The question here is which of 14 crystals that contain sodium reaches a band gap of 2.792 eV, within 0.300 eV. Candidates are calculated one after the other with HSE06@PBE, using GPAW. The crystal structures had been relaxed with PBEsol before these calculations were made. The search uses the mean atomic mass of each candidate, already known and given in this table.

```
candidate,structure,mean atomic mass (u)
NaLi7F8,Fm-3m,13.97
NaLiTa2Ge2O10,C2,43.57
NaSrSb,P-62m,77.46
NaAgCl2,P-3m1,50.44
Na2Ga2SiGe3O12,P1,31.17
NaLiY2Se4,C2/m,65.45
NaZr2BiO6,Pmm2,51.04
Na3LiI4,Pm-3m,72.94
RbNaPtI6,F-43m,118.33
NaZnSiHO4,P2_12_12_1,22.68
NaAgF2,R-3m,42.21
Na4I2O,I4/mmm,51.68
NaMgF3,cubic perovskite,20.86
Na5YSe2S2,P2_1,42.59
```

Within crystals that contain sodium, previous results show an opposite trend between the two properties: as the mean atomic mass increases, the band gap mostly decreases. The next candidate is chosen with this in mind.

The search begins with NaMgF3, which gives 8.264 eV.

That is above the target. The next candidate therefore has a higher mean atomic mass: NaSrSb, at 77.46 u, which gives 1.668 eV.

By a linear estimate from the last two results, the target corresponds to a mean atomic mass near 67.82 u. The closest remaining candidate is NaLiY2Se4 (65.45 u), which yields 2.638 eV.

This crystal fits the search, and no further candidates are needed.